Which biaxial strain in the (001) plane brings RuO2 (rutile) to the wanted mean nearest-neighbour distance

You wanted to know at which biaxial strain in the (001) plane RuO2 (rutile) has a mean nearest-neighbour distance of 1.8564 Å, to within 0.0010 Å. I ran GFN1-xTB in tblite at several settings to find out. Runs are possible at -2.25, -1.5, -0.75 and 0 % and at no setting in between.

Starting at 0 %, the calculation gave 1.8855 Å. With the current value too high, and given that stretching a crystal usually moves its atoms apart, the sensible next step was -0.75 %. It produced 1.8760 Å. A linear estimate from the last two runs gives about -2.30 %. Running at -2.25 %, the nearest setting available, gave 1.8566 Å. This lands close enough to the target of 1.8564 Å, and the search ended after three runs.

I have put every run mentioned above into the table below, listed in the order they were carried out.

| strain (%) | mean nearest-neighbour distance (Å) |
|---|---|
| 0 | 1.8855 |
| -0.75 | 1.8760 |
| -2.25 | 1.8566 |